### The band gap of crystals of space group R3m: looking for a target value

The target is a band gap of 2.3 eV, within 0.1 eV, among 11 crystals of space group R3m. Calculations with rSCAN in GPAW 26.7.0 were done for one candidate at a time. The crystal structures had already been relaxed with PBEsol before these calculations were done. For each candidate, the known mean atomic mass is shown in the table below.

```
candidate  mean atomic mass (u)
MgZnO2                       30
Sn4SeS7                      65
Bi3AsS3                     114
ScInN2                       47
ScGaN2                       36
CuBiSe2                     108
ScAlN2                       25
KSe3Cl                       62
MgGeN2                       31
VInC2                        47
Al2O3                        20
```

The choice of candidates was guided by earlier results for crystals of space group R3m, in which a higher mean atomic mass is mostly accompanied by a smaller band gap. The calculation for ScInN2, the first candidate, gives 1.6 eV. The result falls short of the target, so MgGeN2 was chosen for its lower mean atomic mass (31 u). It gives 0.6 eV. MgGeN2 gives a result further from the target, which goes against the rule of thumb and shows that the mean atomic mass is not all that counts. The search continues below. Since the result is too low, I moved to Al2O3, whose mean atomic mass is lower at 20 u, and this gives 5.0 eV. Based on a straight line through the last two results, the mean atomic mass needed is about 27 u. The closest remaining candidate is ScAlN2 (25 u), giving 3.5 eV. The value is above the target, so the next candidate has a higher mean atomic mass. This is MgZnO2 (30 u), which gives 2.2 eV. This lies close enough to the target of 2.3 eV, so the search ended with this crystal after five runs.